MoS2 (P6_3/mmc): tuning the band gap through the number of layers

For MoS2 (P6_3/mmc), the band gap depends on the number of layers. The aim is a band gap of 1.8 eV, within 0.1 eV. We calculate it with PBE+D3(BJ) in GPAW. Calculations are available only at the following settings: 1, 2, 3 and 4 layers.

At 2 layers, the starting point, the value is 1.2 eV. This is too low. One run does not show which way to go. A second run is therefore made at 1 layer. It gives 1.8 eV. The target of 1.8 eV is thus met. The search required two runs.